To see where the density of TiNiSi2Ge2 (C2) comes to 6.319 g/cm³ within 0.040 g/cm³, I varied the pressure and calculated each case with PET-OMat-S in UPET 0.3.1. I can't choose the setting freely. The runs can be done at 0, 5, 10 and 20 GPa and at no other values.

My first run, at 0 GPa, gave 5.835 g/cm³.

The value so far was too low. Since pressure raises the density, I knew which side to go to, and the next run at 5 GPa gave 6.099 g/cm³.

A linear estimate from the two latest runs gives about 9.2 GPa. The nearest available setting is 10 GPa, and there the result was 6.314 g/cm³.

This meets the target of 6.319 g/cm³ within the tolerance, and I ended the search after three runs.